**Pressure as a means of fixing the minimum optical phonon frequency of CaH2 (fluorite)**

For CaH2 (fluorite), the pressure is sought that gives a minimum optical phonon frequency of 770 cm⁻¹, with a tolerance of 5 cm⁻¹. All runs use AM05 in ABINIT. The protocol allows calculations at 0, 1.5, 3 and 4.5 GPa and at no intermediate or further settings.

An initial run at 0 GPa returns 679 cm⁻¹. Since the result at the extreme setting was already too low, the search continues on the one remaining side with 1.5 GPa, which gives 709 cm⁻¹. The last two runs, joined by a straight line, place the target at about 4.5 GPa. At 4.5 GPa, the nearest setting available, the result is 771 cm⁻¹. The value is within the tolerance, which ends the search after three runs.